Among 10 crystals that contain germanium, we seek one with a mean nearest-neighbour distance of 2.158 Å within 0.040 Å. The mean nearest-neighbour distance is calculated for one candidate at a time with MACE-MPA-0 in MACE 0.3.16.

The following table gives the known mean atomic mass for all candidates.

```json
[
  {"candidate": "Ge3Sn4C", "structure": "Amm2", "mean atomic mass (u)": 88.1},
  {"candidate": "ZrGe2SnO6", "structure": "R3m", "mean atomic mass (u)": 45.1},
  {"candidate": "Pt2SiGe", "structure": "Pmc2_1", "mean atomic mass (u)": 122.7},
  {"candidate": "ZrHfCo4Si2Ge2", "structure": "Amm2", "mean atomic mass (u)": 70.7},
  {"candidate": "YPtGe", "structure": "half-Heusler", "mean atomic mass (u)": 118.9},
  {"candidate": "BaSrZrGeO6", "structure": "F-43m", "mean atomic mass (u)": 48.5},
  {"candidate": "SiGeSn2O8", "structure": "Pmmm", "mean atomic mass (u)": 38.8},
  {"candidate": "Tl2CdGeTe4", "structure": "I-42m", "mean atomic mass (u)": 138.0},
  {"candidate": "GeSnSe2", "structure": "R-3m", "mean atomic mass (u)": 87.3},
  {"candidate": "TiGeO4", "structure": "Pmmm", "mean atomic mass (u)": 30.7}
]
```

The choice of the next candidate is informed by earlier results for crystals that contain germanium, in which the mean nearest-neighbour distance tends to be larger where the mean atomic mass is higher.

The first candidate is SiGeSn2O8, with a calculated mean nearest-neighbour distance of 1.924 Å. This result is too low, so a crystal with a higher mean atomic mass is chosen next: ZrHfCo4Si2Ge2, with a mean atomic mass of 70.7 u. It gives 2.373 Å. A straight line through the last two results places the target at a mean atomic mass of about 55.4 u. Among the remaining candidates, BaSrZrGeO6 (48.5 u) comes closest and gives 2.144 Å. With this result, the desired crystal has been found after three runs in total.